Using MACE-MPA-0 in MACE, I look for the share of Nb replaced by V at which TaNbN (Cm) reaches a mean nearest-neighbour distance of 2.136 Å, within 0.009 Å. Runs are available at 0, 33.3, 66.7 and 100 % and at no other settings.

I start at 0 % and obtain 2.157 Å. My first run used the setting at one end of the range, and its result came out too high. That leaves only settings on one side, so I ran 66.7 % next, which gives 2.073 Å.

The target lies between the results at 0 % and 66.7 %, so I run 33.3 %, between them. It gives 2.114 Å. I stop here without a hit. The target, 2.136 Å, falls between the results for the adjacent settings 0 % and 33.3 %, and neither result is close enough. I record 0 % as the closest, with 2.157 Å, and a linear estimate of about 16 % for the point where 2.136 Å would be reached.